# Finding the biaxial strain in the (001) plane that gives V3Ge (Pm-3n) a chosen mean nearest-neighbour distance

For V3Ge (Pm-3n), the question is at which biaxial strain in the (001) plane the mean nearest-neighbour distance reaches 2.3463 Å, within 0.0060 Å. Calculations with LDA in CP2K answer it one run at a time. Only the following settings can be computed: -4.5, -3, -1.5 and 0 %.

Starting at 0 %, the calculation returns 2.3983 Å.

It is known that stretching a crystal usually moves its atoms apart. Because the result obtained so far is too high, the next run uses −3 %, and it yields 2.3142 Å.

A straight line through the last two runs reaches the target at about −1.9 %. The nearest available setting is −1.5 %, which gives 2.3480 Å.

With this, the target of 2.3463 Å is met within the tolerance, and no further runs are needed.